The aim is to find the share of Ga replaced by In at which the lattice parameter c of Ga4Sb3P (Amm2) reaches 12.05 Å, within 0.04 Å. This is determined from vdW-DF-cx calculations in SIESTA. Results can be obtained for 0, 25, 50, 75 and 100 %, and for no setting in between or beyond.

A first run at 50 % yields 12.51 Å. A second run at 75 % is needed to establish the direction, since the first value is too high. It gives 12.66 Å. Reversing direction, the next run is at 25 % and yields 12.27 Å. Moving further in the same direction to 0 % gives 12.05 Å. The value falls inside the tolerance, which ends the search.